Biaxial strain in the (0001) plane as a route to a target maximum atomic spin moment in VPt4Ge (P-6m2)

Which biaxial strain in the (0001) plane gives VPt4Ge (P-6m2) a maximum atomic spin moment of 1.617 μB, within 0.010 μB, is determined here by calculations with r2SCAN in VASP. Runs could be performed at -2.4, -1.2, 0, +1.2 and +2.4 % and at no other settings.

To begin with, a run at 0 % gives 1.637 μB. Too high as it stands, the result leaves the direction open, so the next run is placed at -2.4 %. It gives 1.515 μB. The target lies between the results at -2.4 % and 0 %, so the next run is at -1.2 %, between the two. It gives 1.583 μB. For the neighbouring settings -1.2 % and 0 %, the results fall on either side of 1.617 μB and both lie outside the tolerance. 0 % is the closer, with 1.637 μB. A straight line between the two results meets the target at about -0.4 %.